## A crystal with the wanted density of states near the Fermi level among films that contain niobium

Which of 15 films that contain niobium has a density of states near the Fermi level of 0.258 states/eV per atom, to within 0.030 states/eV per atom? I answer it with r2SCAN in the unnamed code, one candidate after another.

We already have the mean nearest-neighbour distance for every candidate from earlier calculations. They are:

```json
[
  {"candidate": "TiTa3NbC5(100)", "crystal structure": "–", "film": "9 Å, Ti at the surface", "mean nearest-neighbour distance (Å)": 2.09},
  {"candidate": "NbC(110)", "crystal structure": "rock salt", "film": "7.9 Å", "mean nearest-neighbour distance (Å)": 2.15},
  {"candidate": "Nb8Au(100)", "crystal structure": "I4/mmm", "film": "9.7 Å", "mean nearest-neighbour distance (Å)": 2.75},
  {"candidate": "Ta4Nb2SiC5(100)", "crystal structure": "–", "film": "10 Å, Nb at the surface", "mean nearest-neighbour distance (Å)": 2.16},
  {"candidate": "Nb2SbC(11-20)", "crystal structure": "P6_3/mmc", "film": "5.0 Å", "mean nearest-neighbour distance (Å)": 2.30},
  {"candidate": "Ta2NbC3(001)", "crystal structure": "Immm", "film": "14.1 Å", "mean nearest-neighbour distance (Å)": 2.18},
  {"candidate": "TiNb2Mo3(101)", "crystal structure": "P4/mmm", "film": "12.0 Å", "mean nearest-neighbour distance (Å)": 2.67},
  {"candidate": "Nb4CN(010)", "crystal structure": "P2_1/m", "film": "7.8 Å", "mean nearest-neighbour distance (Å)": 2.10},
  {"candidate": "TiNbSi4(010)", "crystal structure": "Amm2", "film": "5.3 Å", "mean nearest-neighbour distance (Å)": 2.48},
  {"candidate": "TiNbC2(110)", "crystal structure": "P4/mmm", "film": "4.4 Å", "mean nearest-neighbour distance (Å)": 2.13},
  {"candidate": "TiNbO4(100)", "crystal structure": "Cmmm", "film": "6.6 Å", "mean nearest-neighbour distance (Å)": 1.90},
  {"candidate": "TaNb2P3(11-20)", "crystal structure": "P-6m2", "film": "10.0 Å", "mean nearest-neighbour distance (Å)": 2.49},
  {"candidate": "HfNbO4(001)", "crystal structure": "I4_1/a", "film": "10.4 Å", "mean nearest-neighbour distance (Å)": 1.98},
  {"candidate": "TaNb4Ru5(100)", "crystal structure": "C2/m", "film": "13.2 Å", "mean nearest-neighbour distance (Å)": 2.60},
  {"candidate": "NbNi4P2(001)", "crystal structure": "P4_2/mnm", "film": "5.3 Å", "mean nearest-neighbour distance (Å)": 2.26}
]
```

For films that contain niobium, earlier results show the mean nearest-neighbour distance and the density of states near the Fermi level mostly rising together. I use this to pick the next candidate.

1. First comes Ta4Nb2SiC5(100). Its density of states near the Fermi level is 0.370 states/eV per atom.
2. Since the result lies above the target, I pick TiTa3NbC5(100), whose mean nearest-neighbour distance is smaller at 2.09 Å. It gives 0.277 states/eV per atom.

This lies within the tolerance, so the search ends with this crystal after two runs.